**Search among crystals that contain gallium for a target formation energy**

The search concerns 14 crystals that contain gallium, of which one with a formation energy of −0.743 eV/atom (within 0.090 eV/atom) is wanted. Each formation energy is calculated separately with PBE in Quantum ESPRESSO.

Known values of the mean atomic mass are given for all candidates in the following table.

| candidate | structure | mean atomic mass (u) |
|---|---|---|
| ScAlGaInN4 | P1 | 39.1 |
| Sr3GaPO7 | P6_3mc | 39.6 |
| AlGa5AsN5 | Cm | 43.4 |
| AlGa5In2O12 | P1 | 39.9 |
| Sc2AlGaN4 | C2/m | 30.3 |
| GaP | NiAs type | 50.3 |
| YAl2Ga4SbN8 | I-4m2 | 41.0 |
| AlGa3As2P2 | Amm2 | 56.0 |
| AlGaAg2O4 | P-6m2 | 47.1 |
| GaCuS2 | I-42d | 49.3 |
| Ga4BiP3 | P-4m2 | 72.6 |
| YGaO3 | R-3c | 41.3 |
| AlGaInSbAs2 | Pmn2_1 | 80.5 |
| ScGaBi2O6 | R3 | 62.9 |

The choice is guided by earlier results for crystals that contain gallium, in which those with a higher mean atomic mass mostly have a higher formation energy. YAl2Ga4SbN8 is calculated first and yields −0.459 eV/atom. The value lies above the target. The next candidate, ScAlGaInN4, has a lower mean atomic mass (39.1 u) and yields −0.802 eV/atom. This crystal is therefore the one sought, and the search is ended.